In this protocol the share of Ge replaced by Si is varied until the density of BaGeO3 (P2_12_12_1), calculated with PBEsol in CP2K, matches 4.642 g/cm³ within 0.030 g/cm³. Within the present set of calculations, the setting can take only the values 0, 25, 50, 75 and 100 %, and values in between are not accessible.

A first calculation at 0 % gives a value of 4.941 g/cm³. The extreme setting used in the first run produced a value that was too high, which leaves only one side of the range open. The run with 25 % follows and gives 4.797 g/cm³. A straight line through the last two runs reaches the target at about 52 %. The nearest available setting is 50 %, and there the calculation gives 4.653 g/cm³. That is close enough to the target, so the search stops at this point, having taken three runs.

The complete sequence of runs, from the first to the last, is given in the following table.

<table>
<tr><th>share replaced (%)</th><th>density (g/cm³)</th></tr>
<tr><td>0</td><td>4.941</td></tr>
<tr><td>25</td><td>4.797</td></tr>
<tr><td>50</td><td>4.653</td></tr>
</table>